**Screening crystals of four elements for a target longitudinal speed of sound**

Out of 11 crystals of four elements, I want one whose longitudinal speed of sound comes to 4.9 km/s within 0.1 km/s. The calculations use PBEsol in the unnamed code, and I do them for one candidate at a time.

The candidates and their volumes per atom, taken from earlier calculations, are listed below.

| candidate | structure | volume per atom (Å³) |
|---|---|---|
| YScCO | P6_3mc | 15.05 |
| ZrHfTi2Si8 | Amm2 | 15.01 |
| AlGa2In3Sb6 | C222 | 31.62 |
| ZnAlGaO4 | Imma | 9.91 |
| Al2TeSeS | Cc | 26.35 |
| TaNbSi2C4 | P3m1 | 12.15 |
| Zn3HgSeS3 | P3m1 | 21.42 |
| ZnCd5Te4Se2 | P3m1 | 31.04 |
| LuBi2ClO4 | P4/mmm | 16.05 |
| Ba2AlOsS6 | Fm-3m | 20.92 |
| Be2GaCuS4 | I-42m | 16.13 |

Earlier results for crystals of four elements show that those with a larger volume per atom mostly have a lower longitudinal speed of sound. This relation guides the choice among the candidates.

The first candidate is TaNbSi2C4, with a longitudinal speed of sound of 7.0 km/s. Since the result is above the target, I picked a crystal with a larger volume per atom: Zn3HgSeS3, at 21.42 Å³. It gives 4.3 km/s. A straight line through the last two points gives a target volume per atom of roughly 19.36 Å³. Among those left, Ba2AlOsS6 is closest at 20.92 Å³, and its result is 4.9 km/s. That is within tolerance of the target, so this is the crystal the search was for.